### Searching among crystals that contain selenium for a target Fermi velocity

Among 13 crystals that contain selenium, we look for one with a Fermi velocity of 2.6 ×10⁵ m/s, within 0.2 ×10⁵ m/s. Each candidate is calculated in turn, using PBEsol in SIESTA 5.4.2.

The table below gives the known mean atomic mass of each candidate.

```
candidate  structure  mean atomic mass (u)
GaTlSeO         Pmm2                 92.27
Sc2GeSe         R-3m                 60.38
CuSe       NiAs type                 71.26
HgSnTeSe        Pmm2                131.47
Mn2TeSe         P3m1                 79.11
Fe2TeSe        P-6m2                 79.57
TiSe       NiAs type                 63.42
CuPtSeO          R3m                 88.40
TeSe          P4/mmm                103.29
CsGaSeO         Pmm2                 74.40
ZnPtSeO          R3m                 88.86
CoCuSe2         P3m1                 70.11
Cd2TeSe       P4/mmm                107.85
```

In earlier results for crystals that contain selenium, candidates with a higher mean atomic mass have mostly had a higher Fermi velocity, which points the search in a useful direction.

The first candidate is Mn2TeSe, with a Fermi velocity of 1.4 ×10⁵ m/s. Too low. The next candidate, CuPtSeO, has a higher mean atomic mass (88.40 u) and gives 3.9 ×10⁵ m/s. Fitting a straight line to the last two results gives a mean atomic mass of about 83.57 u for the target. The best match left is Fe2TeSe, with 79.57 u, and it gives 2.6 ×10⁵ m/s. That matches 2.6 ×10⁵ m/s within the tolerance, so this crystal is the one sought, found after three runs.